## Finding a target maximum zone-centre phonon frequency without LO shift among crystals of space group P6_3/mmc that contain germanium

We search 8 crystals of space group P6_3/mmc that contain germanium for a maximum zone-centre phonon frequency without LO shift of 421.9 cm⁻¹, within 4.0 cm⁻¹, calculating one candidate at a time with PET-MAD-S 1.6 in UPET 0.3.1. Our starting point is the mean atomic mass of each candidate, listed below.

```
candidate	mean atomic mass (u)
Ti3SiGe2	52.8
Ge	72.6
Li9Ge4	27.2
Ti3AlGe2	52.6
TaGe	126.8
TiGe	60.2
IrRuGe	122.0
IrSiGe	97.6
```

The choice follows a trend seen in earlier results for crystals of space group P6_3/mmc that contain germanium. Those with a higher mean atomic mass mostly have a lower maximum zone-centre phonon frequency without LO shift.

For Ti3SiGe2, our first candidate, the maximum zone-centre phonon frequency without LO shift is 381.9 cm⁻¹. The value is too low. Next comes Li9Ge4, whose mean atomic mass of 27.2 u is lower, and it gives 422.0 cm⁻¹. That value matches the target, 421.9 cm⁻¹, and the search ends after two runs.